A target maximum zone-centre phonon frequency without LO shift among crystals that contain indium

A maximum zone-centre phonon frequency without LO shift of 239.94 cm⁻¹, within 7.00 cm⁻¹, is sought among 9 crystals that contain indium. Candidates are calculated one after another with GFN1-xTB in tblite 0.8.0. For each candidate, the mean nearest-neighbour distance was calculated earlier. These values appear below.

\begin{tabular}{lr}
\hline
candidate & mean nearest-neighbour distance (Å) \\
\hline
Al8GaInP10 (Cm) & 2.41 \\
Ga2In5SbAs6 (R3m) & 2.57 \\
In3AsP2 (P6\_3mc) & 2.59 \\
In3AsP2 (Cc) & 2.59 \\
InP (rock salt) & 2.72 \\
In4As3P (Pmm2) & 2.61 \\
GaIn5As5N (P3m1) & 2.50 \\
AlIn3As3P (P3m1) & 2.52 \\
In5BP6 (Cm) & 2.34 \\
\hline
\end{tabular}

Earlier results for crystals that contain indium show that those with a larger mean nearest-neighbour distance mostly have a lower maximum zone-centre phonon frequency without LO shift. This trend guided the choice of candidates.

1. In5BP6 is calculated first. Its maximum zone-centre phonon frequency without LO shift comes out as 532.64 cm⁻¹.
2. This is too high. A crystal with a larger mean nearest-neighbour distance is next. This is InP, with a mean nearest-neighbour distance of 2.72 Å. It gives 237.37 cm⁻¹.

This crystal is therefore the one sought.